**Adjustment of biaxial strain in the (0001) plane to obtain a prescribed volume per atom for CdSnO3 (R-3)**

For CdSnO3 (R-3), the biaxial strain in the (0001) plane is varied until the volume per atom comes within 0.009 Å³ of 13.059 Å³, with each setting calculated in VASP 6.6.1 at the PBEsol level. Only the settings -1.5, -1, -0.5 and 0 % are available for runs.

The search is started at -1.5 %, where 12.887 Å³ is found. The next setting is -1 %, since the value so far is too low and stretching a crystal usually gives it more volume. The run with -1 % returns 12.945 Å³.

From a linear estimate based on the last two results, the target is expected near -0.02 %. The closest setting that can be used is 0 %, where 13.061 Å³ is obtained. The target is thereby met within the tolerance, so no further runs are made.